To identify which of 11 crystals that contain silicon reaches a minimum direct gap of 3.951 eV within 0.100 eV, the minimum direct gap is calculated candidate by candidate with LAK as implemented in VASP. Prior to these calculations, the structures were relaxed with PBEsol.

The mean atomic mass is already known for each candidate and is listed in the following table.

\begin{tabular}{lr}
\hline
candidate & mean atomic mass (u) \\
\hline
SiC (P6\_3mc) & 20 \\
Si2Sn (P-3m1) & 58 \\
WSi2 (P6\_222) & 80 \\
Zr2SiGeO8 (Cmm2) & 34 \\
SiO2 (P3\_221) & 20 \\
Si7Ge2Sn (R3m) & 46 \\
Si3Pb3N8 (P-6) & 58 \\
MgAg2SiS4 (I-4) & 50 \\
ZrSiO4 (P-4m2) & 31 \\
Si3Pb3N8 (R3) & 58 \\
Ge2SiN4 (Pm) & 33 \\
\hline
\end{tabular}

In earlier results for crystals that contain silicon, crystals with a higher mean atomic mass were mostly found to have a smaller minimum direct gap, and this was taken into account in choosing the next candidate.

A value of 0.830 eV is found for the first candidate, Si3Pb3N8 (R3).

The result lies below the target. Accordingly, ZrSiO4, whose mean atomic mass of 31 u is lower, is calculated next and gives 3.175 eV.

This result is too low, so a crystal with a lower mean atomic mass is taken next: SiC, with a mean atomic mass of 20 u. It gives 3.982 eV.

This crystal is therefore the one that was sought, and the search was concluded after three runs.